Control of the volume per atom of InAs (zinc blende) by biaxial strain in the (110) plane

At which biaxial strain in the (110) plane does the volume per atom of InAs (zinc blende) reach 29.984 Å³, within 0.050 Å³? We answer this with PBE calculations in GPAW. Calculations are available only at 0, +0.75, +1.5 and +2.25 %.

The first run, at 0 %, gives 29.409 Å³. Because stretching a crystal usually gives it more volume, a value that is too low points to +0.75 %. It gives 29.694 Å³.

From a straight line through the last two points, the target lies near +1.51 %. The run at +1.5 %, closest to it, yields 30.002 Å³. This is within tolerance of the target, and no further runs are needed.